At what pressure does the basal-plane product of resistivity and mean free path of Al3Ni2 (P-3m1) reach 11.44 ×10⁻¹⁶ Ω m², within 0.01 ×10⁻¹⁶ Ω m²? Calculations with PBEsol in VASP 6.6.1 answer this. The available settings are 0, 2, 4 and 6 GPa. No others can be computed.

We start at 0 GPa and get 11.53 ×10⁻¹⁶ Ω m². The value from the first run is too high. That run used an extreme setting, so every remaining setting lies on one side. We try 2 GPa next and get 11.44 ×10⁻¹⁶ Ω m². The target is 11.44 ×10⁻¹⁶ Ω m², and this result lies within the tolerance. We stop here.